## Finding the biaxial strain in the (001) plane that gives MnFeCo3Ni3 (P-4m2) a target density

You vary the biaxial strain in the (001) plane for MnFeCo3Ni3 (P-4m2) until its density comes to 8.464 g/cm³ within 0.010 g/cm³. The calculations run in UPET with PET-OMat-S. Only the settings 0, +1.2, +2.4 and +3.6 % are available for runs.

The search begins at +1.2 %, which gives 8.598 g/cm³. So far the result is too high. We know that stretching a crystal usually lowers its density. This tells us which side to search, and the next run uses +3.6 %, which gives 8.470 g/cm³. The value is within the tolerance, and the search ends after two runs.